# Finding the biaxial strain in the (010) plane that gives ZrTi3O8 (Cm) a wanted mean nearest-neighbour distance

The task in this entry is to find the biaxial strain in the (010) plane at which the mean nearest-neighbour distance of ZrTi3O8 (Cm) comes to 1.945 Å, with a tolerance of 0.004 Å. I use rigid-ion Morse in LAMMPS. For this question I am restricted to runs at -3, -1.5, 0, +1.5 and +3 %.

At 0 % the result is 1.930 Å. Because stretching a crystal usually moves its atoms apart, a value that is too low tells me which side to search. I choose +1.5 % and obtain 1.944 Å. This is within the tolerance, so I stop here.